**Dependence of the mean nearest-neighbour distance of Si2GeC (P6_3mc) on biaxial strain in the (0001) plane**

At which biaxial strain in the (0001) plane does Si2GeC (P6_3mc) attain a mean nearest-neighbour distance of 2.065 Å, to within 0.002 Å? This was determined from PBE calculations performed with GPAW. Calculations are available only at the following settings: 0, +1.5, +3 and +4.5 %.

An initial calculation at +3 % yields 2.077 Å. It is known that stretching a crystal usually moves its atoms apart. As the value so far was too high, the search moved to 0 %, where the result was 2.055 Å. Drawing a straight line through the two most recent runs gives an estimate of about +1.4 %. The nearest setting available is +1.5 %, which yields 2.066 Å. The tolerance is thus satisfied, and the search terminates after three runs.